We set out to find which biaxial strain in its plane gives Bi2TeSe2 (single layer) an ionisation energy of 6.018 eV, within 0.010 eV, by calculating with LDA in VASP. The choice is limited, as the calculations can be carried out only at -2, -1, 0, +1 and +2 %.

The opening run is made at 0 % and returns 6.074 eV. The result lies above the target. To learn which way to move, we need a second point, so the next run is at −2 %. It comes out at 5.971 eV. On a straight line through the last two points, the target falls at about −1.1 %. The closest setting we can use is −1 %, and it yields 6.021 eV. Close enough to the target of 6.018 eV, that result ends the search.